Which strain along [100] under uniaxial stress gives TiO2 (I4_1/amd) a mean nearest-neighbour distance of 1.928 Å, within 0.001 Å? We address this with r2SCAN calculations in VASP 6.6.1. Calculations are available only at -1.5, -1, -0.5 and 0 %.

We start at 0 %. This gives 1.937 Å.

The result to date is too high. The next step follows from the fact that stretching a crystal usually moves its atoms apart. Setting -0.5 % gives 1.933 Å.

The last two runs define a straight line. This line meets the target at about -1.13 %. We use -1 %, the nearest available setting, and obtain 1.928 Å.

This agrees with the target within the tolerance, and the search ends.